Which of 13 crystals of three elements has a maximum atomic spin moment of 1.23 μB, to within 0.20 μB? The maximum atomic spin moment is obtained candidate by candidate from PBE+U calculations in VASP. The volume per atom of every candidate is known from earlier calculations and is given in the following table.

| candidate | volume per atom (Å³) |
|---|---|
| V4Cu2O11 (C2/m) | 11.55 |
| EuInPd (Pnma) | 24.94 |
| NiPd2F6 (Cmce) | 14.15 |
| Co2Ag14O9 (P-3) | 15.28 |
| Eu2Zn3Hg6 (R-3c) | 24.30 |
| Tl2CoO4 (Cmcm) | 14.70 |
| ZnNi2O4 (I4_1/a) | 10.23 |
| Eu5AgSn3 (P6_3/mcm) | 33.74 |
| Gd2Pt2O7 (Fd-3m) | 12.67 |
| MnHg2O3 (Pmmn) | 15.57 |
| V4HgO10 (C2/m) | 13.96 |
| MnWO4 (P2/c) | 12.19 |
| Gd2Ru3Ge5 (Ibam) | 18.08 |

Earlier results for crystals of three elements show that those with a larger volume per atom mostly have a larger maximum atomic spin moment. This trend guides the choice of candidates.

Eu2Zn3Hg6 is taken first and gives 6.76 μB.

As the result exceeds the target, the next candidate has a smaller volume per atom. This is ZnNi2O4, at 10.23 Å³, which gives 1.27 μB.

With its result inside the tolerance, this crystal is the one sought, and no further candidates are examined.